For HfTi2WO8 (Pm) I look for the strain along [100] under uniaxial stress at which the volume per atom comes to 11.11 Å³, within 0.01 Å³, using PBEsol calculations in VASP. Keep in mind that the only settings I am able to compute are -4.5, -3, -1.5 and 0 %.

My first calculation is at -1.5 %. It gives 11.07 Å³. The value so far is too low. Since stretching a crystal usually gives it more volume, I move to 0 %, which gives 11.11 Å³. That meets the target 11.11 Å³ within the tolerance, and I stop.